# A search over the biaxial strain in the (001) plane for a given mean nearest-neighbour distance of AlInP2 (P-4m2)

Task: find the biaxial strain in the (001) plane that gave AlInP2 (P-4m2) a mean nearest-neighbour distance of 2.477 Å, to within 0.001 Å. The calculations were done with rVV10 in Quantum ESPRESSO. Only -1, 0, +1 and +2 % were open to calculation, so the answer had to be chosen from among these values.

Starting at 0 %, we found 2.468 Å. Given a value that was too low, and given that stretching a crystal usually moves its atoms apart, the search moved to +1 %. The calculation returned 2.477 Å. With 2.477 Å at +1 %, the target of 2.477 Å was met after two runs.